Goal: a transverse speed of sound of 4.799 km/s, with a tolerance of 0.100 km/s. Candidates: 13 crystals of two elements. Method: r2SCAN+D3(BJ) in VASP, one crystal per run. The mean atomic mass is already known for every candidate:

<table>
<tr><th>candidate</th><th>mean atomic mass (u)</th></tr>
<tr><td>TiTe2 (Pa-3)</td><td>101</td></tr>
<tr><td>LuIn3 (Cu3Au type)</td><td>130</td></tr>
<tr><td>MgO (rock salt)</td><td>20</td></tr>
<tr><td>CdTe (wurtzite)</td><td>120</td></tr>
<tr><td>TiSe2 (Pa-3)</td><td>69</td></tr>
<tr><td>RuSe2 (Pa-3)</td><td>86</td></tr>
<tr><td>TiS2 (Pa-3)</td><td>37</td></tr>
<tr><td>CdSe (zinc blende)</td><td>96</td></tr>
<tr><td>InP (zinc blende)</td><td>73</td></tr>
<tr><td>HfTe2 (Pa-3)</td><td>145</td></tr>
<tr><td>TeSe (C2)</td><td>103</td></tr>
<tr><td>AlP (Pa-3)</td><td>29</td></tr>
<tr><td>CdSe (rock salt)</td><td>96</td></tr>
</table>

The choice rests on earlier results for crystals of two elements. There, the transverse speed of sound is mostly lower where the mean atomic mass is higher. To begin, TiTe2 was calculated. It gives 2.381 km/s. Too low. A crystal with a lower mean atomic mass comes next: TiS2, at 37 u. It gives 3.620 km/s. Below target, so MgO is chosen for its lower mean atomic mass of 20 u. It yields 6.258 km/s. A straight line through the last two results puts the target at a mean atomic mass of about 29 u. Closest among those left is AlP (29 u), which gives 4.780 km/s. The search ends here, after four runs. This crystal is the one sought.